At what biaxial strain in the (111) plane does the density of ZnNi2O4 (spinel) reach 5.54 g/cm³, to within 0.01 g/cm³? This question is addressed here by calculations with PBE in VASP 6.6.1. The set of settings at which calculations were possible is limited to 0, +1.2, +2.4 and +3.6 %.

Calculated at +1.2 %, the value is 5.70 g/cm³.

Given that the present result is too high, and given that stretching a crystal usually lowers its density, the appropriate next setting is +3.6 %. It gives 5.54 g/cm³.

Since this agrees with the target of 5.54 g/cm³ to within the tolerance, the search concludes after two runs.